**Finding the share of Cl replaced by Br that gives Cs2SnCl6 (Fm-3m) the wanted density**

We want to find the share of Cl replaced by Br at which Cs2SnCl6 (Fm-3m) has a density of 4.42 g/cm³, within 0.05 g/cm³. The runs are done with PBEsol in VASP. Keep in mind that calculations are available only at 0, 16.7, 50, 83.3 and 100 %, so the answer has to be one of these settings.

A first run at 100 % gives 4.55 g/cm³.

Result of the first run, at an extreme setting: too high. Settings on one side are therefore excluded, and 50 % is run next. It gives 4.07 g/cm³.

A straight line through the last two runs reaches the target at about 86 %. The nearest available setting is 83.3 %, which gives 4.39 g/cm³.

The result lies within the tolerance, and we are done.